The search asks which of 10 crystals of three elements has a volume per atom of 31.34 Å³, within 0.80 Å³. The volume per atom is calculated with PBE in the unnamed code, one candidate at a time.

Each candidate's mean atomic mass was already known, and these values are collected below.

| candidate | structure | mean atomic mass (u) |
|---|---|---|
| PtIrSi4 | P6/mmm | 83.3 |
| Sn2As2Se | Cmmm | 93.2 |
| CoSbH4 | P6/mmm | 30.8 |
| Li2Hf2O | P6/mmm | 77.4 |
| Zr3RhMo | Pm-3m | 94.5 |
| ZnCd5O6 | P4/mmm | 60.3 |
| TiCdTe3 | cubic perovskite | 108.6 |
| NbInS3 | cubic perovskite | 60.8 |
| Zr2AlN3 | P3m1 | 41.9 |
| Cd3HgTe4 | P-43m | 131.0 |

The choice of candidates followed a trend seen in earlier results for crystals of three elements, where a higher mean atomic mass mostly comes with a larger volume per atom.

A first calculation, for CoSbH4, returns 9.64 Å³.

Since the value lies below the target, the search moves to a higher mean atomic mass and takes Zr3RhMo (94.5 u), which yields 24.00 Å³.

The last two results, joined by a straight line, point to a mean atomic mass of about 127.1 u. Since Cd3HgTe4 comes nearest among those left, with 131.0 u, it is calculated next and gives 36.42 Å³.

A linear estimate from the last two results suggests a mean atomic mass of about 116.1 u. Among the crystals not yet calculated, TiCdTe3 is the closest, at 108.6 u, and its result is 31.37 Å³.

With this the search ended, since this crystal meets the target of 31.34 Å³, after four runs in total.